# Which of the films that contain arsenic has the wanted band gap

The goal is to find which of 13 films that contain arsenic has a band gap of 0.364 eV, within 0.080 eV. The band gap is calculated with PBEsol in VASP, one candidate at a time. The next table shows one value per candidate. It is the mean nearest-neighbour distance, taken from earlier calculations.

| candidate | crystal structure | film | mean nearest-neighbour distance (Å) |
|---|---|---|---|
| Nb3Si3SnAs2(100) | – | 10 Å, Sn at the surface | 2.5814 |
| Al2InAs2P(010) | Cm | 4.1 Å | 2.3804 |
| AlAs(11-20) | wurtzite | 4.0 Å | 2.4033 |
| CaCo2SbAs(101) | – | 7 Å, Sb at the surface | 2.4196 |
| HfCdAs2O8(100) | I-4m2 | 6.9 Å | 1.7915 |
| Al3Ga2As5(11-20) | R3m | 8.0 Å | 2.4378 |
| Al2SbAs(110) | – | 8 Å, Sb at the surface | 2.4807 |
| Al2GaAs3(010) | Imm2 | 18.1 Å | 2.4489 |
| Al2AsP(11-20) | R3m | 7.9 Å | 2.3645 |
| TaNbAs4(010) | Cm | 8.4 Å | 2.5533 |
| NaBeAs(11-20) | P6_3/mmc | 5.7 Å | 2.3559 |
| AlGa2AsP2(010) | Cm | 5.9 Å | 2.3565 |
| GeSn2As3(110) | – | 12 Å, Ge at the surface | 2.6866 |

We use a trend to guide the search. For films that contain arsenic, earlier results link a larger mean nearest-neighbour distance to a smaller band gap in most cases.

The first crystal to be calculated is Al2GaAs3(010). It gives 0.853 eV. Since the value is too high, the search moves to a larger mean nearest-neighbour distance. The next candidate is TaNbAs4(010), with 2.5533 Å. It gives 0.000 eV. A linear estimate from the last two results gives a mean nearest-neighbour distance of about 2.5087 Å. The closest remaining candidate is Al2SbAs(110), at 2.4807 Å. Its result is 0.405 eV. This crystal meets the target. No further candidates need to be checked.